Finding the biaxial strain in its plane that sets the film height of LaNdBr4 (single layer)

At which biaxial strain in its plane does the film height of LaNdBr4 (single layer) reach 3.43 Å, within 0.01 Å? We answer this with PET-OMat-S calculations in UPET. The available settings are 0, +1.5, +3 and +6 %. No other settings can be run.

At 0 %, the first run gives 3.48 Å.

After a first run at the end of the range that came out too high, only one direction is left. +3 % gives 3.43 Å. The result meets the tolerance. We stop here.